Adjusting share of Ge replaced by Si to reach a target formation energy in HfMn3Fe3Ge6 (P2)

At which share of Ge replaced by Si does HfMn3Fe3Ge6 (P2) have a formation energy of −0.597 eV/atom, to within 0.010 eV/atom? Calculations with PBEsol in VASP are used to answer this. Runs are possible only at the following settings: 0, 16.7, 66.7, 83.3 and 100 %.

The search begins at 16.7 %, which gives −0.369 eV/atom. That is too high, and one run does not show which way to go, so a second run follows at 83.3 %. It gives −0.545 eV/atom.

That step went the right way but not far enough, so the next run is at 100 %. It gives −0.591 eV/atom. That is close enough to −0.597 eV/atom, and the search stops after three runs.